Target: a volume per atom of 10.62 Å³ for TaNb3N4 (P-6m2), within 0.01 Å³, reached by adjusting the strain along [0001] under uniaxial stress. Method: PET-OMAD-S, in UPET 0.3.1. Within this protocol, a run can be made at each of -1.5, -0.75, 0, +0.75 and +1.5 %, and at no setting outside this list.

A first calculation at 0 % returns 10.67 Å³. The value so far is too high. Since stretching a crystal usually gives it more volume, the next run moves to -1.5 %, which gives 10.58 Å³. A straight line through the last two runs reaches the target at about -0.83 %. The nearest available setting is -0.75 %, which gives 10.62 Å³. This value satisfies the tolerance, so the protocol stops at this point.